Which of 12 crystals of space group P3m1 had a density of states near the Fermi level of 0.590 states/eV per atom, within 0.010 states/eV per atom? To find out, we calculated the density of states near the Fermi level of one candidate at a time, using PBE in GPAW. As a first step, done beforehand, the crystal structures had been relaxed with rev-vdW-DF2.

For every candidate, the mean atomic mass was known in advance. It is given in the table below.

| candidate | mean atomic mass (u) |
|---|---|
| Si2GeC3 | 27.5 |
| GePbSeC | 92.7 |
| CdSiGe2Te5 | 102.6 |
| TaSi3Ge2C2 | 54.3 |
| PtWSnS6 | 76.7 |
| Ti3Se5S | 63.4 |
| Si2SnC3 | 35.2 |
| ZrWSeS3 | 75.0 |
| ZrWSe2S2 | 82.9 |
| InGe2SbO5 | 51.3 |
| Mo2SeS3 | 61.2 |
| WPbSe2S2 | 102.2 |

Among crystals of space group P3m1, a higher mean atomic mass had mostly gone together with a higher density of states near the Fermi level in earlier results. This pattern helped us decide which candidate to try. As the first candidate we took InGe2SbO5. The result was 0.323 states/eV per atom. Too low. We moved to a crystal with a higher mean atomic mass and chose CdSiGe2Te5, at 102.6 u. Its result was 0.594 states/eV per atom. The value lay within the tolerance, so this crystal was the one, and the search was complete after two runs.